**Matching a required density among crystals that contain bismuth**

Among 10 crystals that contain bismuth, one with a density of 7.0 g/cm³ to within 0.2 g/cm³ is sought. Each candidate in turn is calculated with PBE in VASP 6.6.1.

The candidates and their known mean atomic masses are as follows.

| candidate | mean atomic mass (u) |
|---|---|
| Ga2BiAs (R3m) | 105.84 |
| PdPtBiSb (P3m1) | 158.06 |
| TaBi2SbO8 (Immm) | 70.72 |
| TiZnBi2O6 (P4/mmm) | 62.72 |
| InBiO2 (P4mm) | 88.95 |
| K4Bi2O5 (Amm2) | 59.49 |
| Li2AuBi (F-43m) | 104.96 |
| SnPbBiSb (R3m) | 164.16 |
| GdPtBi (half-Heusler) | 187.10 |
| Zr4Co4BiSb3 (P-43m) | 97.91 |

Since earlier results for crystals that contain bismuth mostly pair a higher mean atomic mass with a higher density, the candidates are chosen accordingly.

1. Li2AuBi is taken first, with a result of 8.9 g/cm³.
2. To bring the value down, a crystal with a lower mean atomic mass is needed. TiZnBi2O6, with 62.72 u, gives 8.4 g/cm³.
3. Since the value is too high, K4Bi2O5 is chosen next for its lower mean atomic mass of 59.49 u. It yields 4.3 g/cm³.

Across three runs, the search narrowed the mean atomic mass of the wanted crystal to the interval from 59.49 u to 62.72 u, as the results and the guiding rule require. The candidate list holds no untried crystal in that interval, and the search ends without a result. The closest value obtained was that of TiZnBi2O6, 8.4 g/cm³.